## Finding the strain along [100] under uniaxial stress at which HfTiO4 (Pc) reaches a target transverse strain

To find the strain along [100] under uniaxial stress that gives HfTiO4 (Pc) a transverse strain of 0.13 % (within 0.03 %), I ran a series of PBE calculations in VASP. Of all the settings one might want, only -1, -0.5, +0.5 and +1 % can actually be computed.

At +1 % the result is -0.30 %. Here it helps to recall that a crystal that is stretched in one direction usually shrinks across it. The value is currently too low, so the next run uses +0.5 % and gives -0.15 %. Fitting a straight line to the last two runs gives roughly -0.43 %. Taking the nearest available setting, -0.5 %, the result is 0.15 %. This result is close enough to 0.13 %, and the search ends after three runs.